This section asks what biaxial strain in the (001) plane brings the volume per atom of Zr3HfO8 (P-4m2) to 11.16 Å³. A tolerance of 0.02 Å³ applies, and the calculations use PET-OMAD-S in UPET 0.3.1. Calculations are available only at -0.8, 0, +0.8 and +1.6 %.

Starting at 0 %, the calculation returns 11.03 Å³. Because stretching a crystal usually gives it more volume, the search can respond to a value that is too low in a definite way. It continues with +1.6 %. That run gives 11.31 Å³. A linear estimate from the last two results points to about +0.74 %. The closest setting that can be used is +0.8 %. It yields 11.17 Å³. With this value the target is reached within the tolerance. The search is complete.